We search for the biaxial strain in its plane that brings the film height of GeSb2Te2Se2 (single layer) to 10.376 Å, allowing 0.020 Å, using PBEsol in VASP. The available runs cover 0, +1.2, +2.4 and +3.6 % and no other settings.

Starting from 0 %, the calculation returns 10.625 Å. Run one was made at the edge of the available settings. Its value was too high, which leaves settings on one side only. Setting +2.4 % comes next and gives 10.380 Å. This is within the tolerance, so the search stops here.